Share of Mg replaced by Cd required for a given lattice parameter b of Mg3Zn5O8 (Pm)

This section determines, by AM05 calculations in SIESTA, the share of Mg replaced by Cd that brings the lattice parameter b of Mg3Zn5O8 (Pm) to 3.270 Å within 0.003 Å. The set of permitted settings is restricted to 0, 33.3, 66.7 and 100 %.

The search begins at 66.7 %, where the value obtained is 3.300 Å. Result above target, direction unknown. Second run at 33.3 %: 3.270 Å. The result lies within the tolerance, so the search ends here.